Calculations with r2SCAN+D3(BJ) in GPAW 26.7.0 determine the number of layers at which the band gap of HfSe2 (CdI2 type) comes to 0.898 eV, within 0.007 eV. Runs are available only at 1, 2, 3 and 4 layers.

A first calculation at 3 layers yields 0.861 eV. Too low, but the direction is not yet known, so the next run is at 4 layers. It gives 0.842 eV.

Because the last change moved away from the target, the next run goes to 2 layers and yields 0.895 eV. This is within the tolerance. The search ends after three runs.

The table below lists all runs described above, in the order in which they were made.

\begin{tabular}{lr}
\hline
layers & band gap (eV) \\
\hline
3 & 0.861 \\
4 & 0.842 \\
2 & 0.895 \\
\hline
\end{tabular}